Task: find the share of Hf replaced by Ti at which HfO2 (P4_2/nmc) has a volume per atom of 10.943 Å³, within 0.050 Å³. The runs use PBEsol in GPAW. The available settings are 0, 25, 50, 75 and 100 %, and no others.

At 50 %, the first run gives 10.531 Å³. Too low. One point cannot show the direction. We try 25 % and get 10.786 Å³. The last two runs give a straight line. It reaches the target at about 10 %. We run at 0 %, the nearest setting, and get 10.923 Å³. This meets the target 10.943 Å³. No further runs are needed.